Calculations with PBEsol in VASP are used to find at which biaxial strain in the (001) plane the mean nearest-neighbour distance of MgCo3Ni3Sn6 (Cmm2) comes to 2.6293 Å, within 0.0004 Å. Runs could be performed at -1.6, -0.8, 0, +0.8 and +1.6 % and at no other settings.

A first calculation at 0 % gives 2.6318 Å.

Here the value was too high, and stretching a crystal usually moves its atoms apart. The next setting chosen on that basis was -0.8 %, giving 2.6296 Å.

Since this is within the tolerance of the target value, the search was complete after two runs.